The aim is to find the biaxial strain in the (010) plane at which BaTiO3 (Amm2) has a density of 5.65 g/cm³, within 0.02 g/cm³. Each run is a PBE calculation in CP2K 2026.2. Runs are possible at -4.5, -3, -1.5 and 0 % only.

At -1.5 %, the result is 5.79 g/cm³.

Because stretching a crystal usually lowers its density, a value that is too high calls for a move toward 0 %. That run gives 5.65 g/cm³.

This is within the tolerance, and the search ends after two runs.